### Tuning the density of Be4Te3Se (P-4m2) by pressure

The density of Be4Te3Se (P-4m2) is to reach 5.335 g/cm³, within 0.030 g/cm³, by a suitable choice of pressure. Calculations with PBEsol in VASP find it. We may compute the crystal at 0, 2, 4 and 6 GPa and at no other setting.

Run 1, at 4 GPa, gives 5.263 g/cm³. With the value too low and given that pressure raises the density, the search moves to 6 GPa. Result: 5.392 g/cm³. No setting meets the tolerance. The target 5.335 g/cm³ lies between the results for the neighbours 4 GPa and 6 GPa, but neither is close enough. The nearer is 6 GPa, with 5.392 g/cm³, and a straight line between the two reaches 5.335 g/cm³ at about 5.1 GPa.